The aim here is to find the biaxial strain in the (001) plane that gives FeCo3 (Pmm2) a strain normal to the plane of 0.58 %, within 0.10 %. All runs use EAM, in LAMMPS. Runs are available only at -1, -0.5, +0.5 and +1 %.

A first run is made at −1 %. The result is 1.15 %.

The next run uses −0.5 % and gives 0.57 %. This choice follows from the last result, which was too high, and from the fact that a crystal that is stretched in a plane usually gets thinner across it.

This meets the target of 0.58 % within the tolerance. The search is complete.